At which share of Al replaced by Zn does the lattice parameter c of Al2Cu (CdI2 type) reach 6.0968 Å, within 0.0080 Å? We answer this with calculations using LDA in VASP. Runs are available at 0, 5.56, 12.5 and 25 % and at no other settings.

We start at 25 % and get 6.1218 Å.

The value from the first run, made at the end of the range, is too high. The remaining settings all lie on one side, so 12.5 % comes next. It yields 6.0826 Å. None of the available settings gives a result within the tolerance. The target of 6.0968 Å falls between the results for 12.5 % and 25 %, which are neighbours. The closest is 12.5 %, with 6.0826 Å. Linear interpolation between the two results suggests the target would be met at about 17.0 %.